This memo describes a search for the strain along [0001] under uniaxial stress at which AlGa2InO6 (R3) has a transverse strain of -0.211 %, within 0.040 %. Each run is a calculation with MACE-MPA-0 in MACE. The available settings are limited to -2, -1, +1 and +2 %, and no runs are possible between or beyond them.

Starting at +2 %, the calculation gives -0.413 %.

So far the result is too low. It is known that a crystal that is stretched in one direction usually shrinks across it, and this points to +1 % as the next setting. That run gives -0.211 %.

This is within the tolerance, so the search ends here after two runs.